## Finding the biaxial strain in the (001) plane that gives CdHgSeS (Ima2) a chosen volume per atom

The task: find the biaxial strain in the (001) plane at which the volume per atom of CdHgSeS (Ima2) comes to 27.031 Å³, within 0.020 Å³. The runs use PBEsol in Quantum ESPRESSO 7.5. Each run must use one of the listed settings. These are 0, +1, +2 and +3 %.

At 0 %, the first run gives 26.809 Å³.

We know that stretching a crystal usually gives it more volume. The current value is too low. This points to +2 % as the next setting. The result is 27.031 Å³.

The result matches 27.031 Å³ within the tolerance. We stop here.